For ScGa2InO6 (R3), I need the biaxial strain in the (0001) plane that brings the minimum direct gap to 3.27 eV, within 0.01 eV. The runs use WC in SIESTA. I relaxed all crystal structures with LDA before these calculations. I have no settings other than -1.5, -1, -0.5 and 0 % to work with.

Starting point 0 %. Result: 3.17 eV. Since the first run sat at an extreme setting and gave too low a value, only one direction is left to search. The next run used -0.5 %. It gave 3.22 eV.

From a straight line through the last two runs: about -1.00 %. Next run at -1 %, the closest I can use. Result: 3.26 eV. This result is within the tolerance, so no further runs are needed.

For reference, I list the runs above in chronological order.

```
strain (%)	minimum direct gap (eV)
0	3.17
-0.5	3.22
-1	3.26
```